This section looks for a maximum zone-centre phonon frequency without LO shift of 309 cm⁻¹, to within 20 cm⁻¹, among 15 crystals of space group P3m1 that contain phosphorus. The maximum zone-centre phonon frequency without LO shift of each candidate is computed separately with r2SCAN in the unnamed code.

The table below lists the volume per atom of each candidate from earlier calculations.

```
candidate   volume per atom (Å³)
TaVMoP3                     14.5
AlGa5As2P4                  21.4
Al2In4PN5                   15.4
Al4SbAs2P                   23.8
B3SbAsP                     14.4
In2PN                       20.4
Al3As2P                     22.1
Ga6As5P                     22.3
Ga3SbAsP                    23.9
Al3SbAsP                    24.1
In3SbAsP                    29.7
Al2GaInP4                   21.7
GaBPN                       11.8
Al3Ga3AsP5                  20.8
In6AsPN4                    18.9
```

For crystals of space group P3m1 that contain phosphorus, earlier results indicate that the maximum zone-centre phonon frequency without LO shift is mostly lower where the volume per atom is larger. The choice of candidates follows this.

The first candidate is Al3As2P, with a maximum zone-centre phonon frequency without LO shift of 434 cm⁻¹. This lies above the target. With its larger volume per atom of 24.1 Å³, Al3SbAsP is calculated next and gives 423 cm⁻¹. The result exceeds the target. The next candidate therefore has a larger volume per atom: In3SbAsP (29.7 Å³), which gives 302 cm⁻¹. This crystal satisfies the tolerance and is the one looked for, and the search concludes after three runs.